# Finding the pressure that gives MnNiSb (half-Heusler) the right volume per atom

The aim here is to find the pressure at which the volume per atom of MnNiSb (half-Heusler) reaches 15.55 Å³, within 0.10 Å³. Calculations with SevenNet-0 in SevenNet provide the answer. Because runs can only be performed at 0, 5, 10, 15 and 20 GPa, the question comes down to choosing among these settings.

At 0 GPa, the opening run comes out at 17.31 Å³.

It is known that pressure lowers the volume per atom. Since the value found so far is too high, the search shifts accordingly to 10 GPa, where the result is 15.62 Å³.

With that, the target of 15.55 Å³ is met within the tolerance, and two runs turned out to be enough.